Locating the number of layers at which Al2TeSe (R3m) reaches a target band gap

Calculations with PBE+D3(BJ) in VASP 6.6.1 determine at which number of layers the band gap of Al2TeSe (R3m) comes to 0.936 eV within 0.030 eV. The available settings are limited to 1, 2, 3 and 4 layers.

At 1 layer, the first calculation yields 1.558 eV. The result at the extreme setting exceeds the target, which leaves settings on a single side. Of these, 3 layers is the next to run, and it returns 1.118 eV.

We extend the step to 4 layers, since the last change is in the right direction but insufficient. The result is 0.953 eV. This lies within the tolerance of the target, and the search ends here.

All runs from the procedure above appear in the following table in the order we carried them out.

| layers | band gap (eV) |
|---|---|
| 1 | 1.558 |
| 3 | 1.118 |
| 4 | 0.953 |